## Screening formation energies of crystals of space group P2

Search among 13 crystals of space group P2 for one with a formation energy of -1.4636 eV/atom, with a tolerance of 0.0600 eV/atom. The formation energy of each candidate is calculated in turn, with PBE+D3(BJ) in VASP.

Known mean nearest-neighbour distances of the candidates, taken from earlier calculations:

| candidate | mean nearest-neighbour distance (Å) |
|---|---|
| TaGaCl8 | 2.2419 |
| ZrHfF8 | 2.1145 |
| YTaCl8 | 2.3885 |
| Zn2AsBr | 2.4179 |
| HfTiBr8 | 2.4780 |
| ScTa2BiSe8 | 2.5922 |
| TiSnI8 | 2.7370 |
| Ta2AlBiSe8 | 2.5727 |
| ZrSnCl8 | 2.3985 |
| HfTiI8 | 2.7076 |
| Ta2GaBiSe8 | 2.5446 |
| ZrHfCl8 | 2.3857 |
| HfVCl8 | 2.3073 |

For crystals of space group P2, past results show a larger mean nearest-neighbour distance usually together with a higher formation energy. Candidates are picked accordingly.

ScTa2BiSe8 is calculated first and gives -0.8006 eV/atom.

Above target, so the next pick is HfTiBr8, whose mean nearest-neighbour distance, 2.4780 Å, is smaller. Result: -1.5195 eV/atom.

The search ends with HfTiBr8, which gives -1.5195 eV/atom, close enough to -1.4636 eV/atom.